We look for the pressure that brings the lattice parameter a of CaTi2PbO6 (P4/mmm) to 3.878 Å, to within 0.002 Å, calculating with r2SCAN+rVV10 in the unnamed code. Only the settings 0, 1.5, 3 and 4.5 GPa were available for the calculations.

The first run, at 0 GPa, gives 3.882 Å.
The value so far is too high. Since pressure usually shortens the lattice parameters, the next setting should lie on the side that corrects this, so we try 1.5 GPa, which gives 3.872 Å.
The search ends without a match. The target of 3.878 Å falls between the results for the neighbouring settings 0 GPa and 1.5 GPa, but both miss it by more than the tolerance. Of the two, 0 GPa comes closest with 3.882 Å, and a straight line between them meets the target at about 0.6 GPa.